### Finding a crystal with a wanted minimum direct gap among crystals that contain phosphorus

A minimum direct gap of 1.78 eV, within 0.03 eV, is wanted from one of 8 crystals that contain phosphorus. Calculations with PBEsol+D3(BJ) in Quantum ESPRESSO test the candidates one after another. PBE was used for the relaxation that preceded these calculations. The candidates and their known mean atomic mass are as follows.

| candidate | structure | mean atomic mass (u) |
|---|---|---|
| Ga5AsP4 | I-4m2 | 54.7 |
| Ga2AsP | Cm | 61.3 |
| Mg2PBr | P3m1 | 39.9 |
| Ca3PCl3 | Pm-3m | 36.8 |
| Ca3PI3 | Pm-3m | 76.0 |
| Al2AsP | Cm | 40.0 |
| AlGa2P3 | Imm2 | 43.2 |
| Al5AsP4 | R3m | 33.4 |

A guide for crystals that contain phosphorus: when the mean atomic mass is higher, the minimum direct gap is mostly smaller. Earlier results show this.

1. We start with Ga2AsP, which gives 0.74 eV.
2. This lies below the target. We move to a lower mean atomic mass and pick Al5AsP4 (33.4 u). It gives 2.19 eV.
3. With a straight line through the last two results, we expect the target near a mean atomic mass of 41.3 u. We take Al2AsP (40.0 u) and get 1.63 eV.
4. The last two results, joined by a straight line, point to a mean atomic mass of about 38.2 u. Nearest among the remaining crystals is Ca3PCl3, with 36.8 u. Its result is 1.77 eV.

This crystal fits. No further candidate is needed.